**Candidates from crystals that contain mercury with a target bulk modulus**

Which of 11 crystals that contain mercury has a bulk modulus of 61.5 GPa, within 0.6 GPa? The bulk modulus is calculated for one candidate at a time with LDA in VASP. The volume per atom of each candidate is known from previous calculations:

| candidate | volume per atom (Å³) |
|---|---|
| Cd3HgTe4 (P-43m) | 33.231 |
| ZnHg3Se4 (P-43m) | 26.408 |
| HgPd2Sb (Heusler) | 17.364 |
| Cd3HgTe2Se2 (Pmm2) | 30.305 |
| Hg2SeS (P3m1) | 26.477 |
| Mg2CdHg2S5 (I-4m2) | 23.463 |
| HgZnTe2 (R3m) | 30.270 |
| Zn3Hg2Te4Se (Imm2) | 28.474 |
| CdHgSeS (P3m1) | 26.069 |
| Hg3SeS2 (I-4m2) | 25.907 |
| HgSe (zinc blende) | 28.186 |

Among crystals that contain mercury, a larger volume per atom mostly goes with a lower bulk modulus, according to earlier results. The search uses this. The search starts with Cd3HgTe2Se2, which gives 50.6 GPa. Since the value is below the target, a candidate with a smaller volume per atom follows: Zn3Hg2Te4Se, at 28.474 Å³. Result: 54.4 GPa. A straight line through the last two results puts the target at a volume per atom of about 25.053 Å³. Of the remaining candidates, Hg3SeS2 comes nearest, with 25.907 Å³. It gives 63.6 GPa. Linear estimate: volume per atom about 26.493 Å³. Nearest remaining candidate: Hg2SeS, at 26.477 Å³. Result: 61.3 GPa. This crystal meets the criterion, so no further candidates are checked.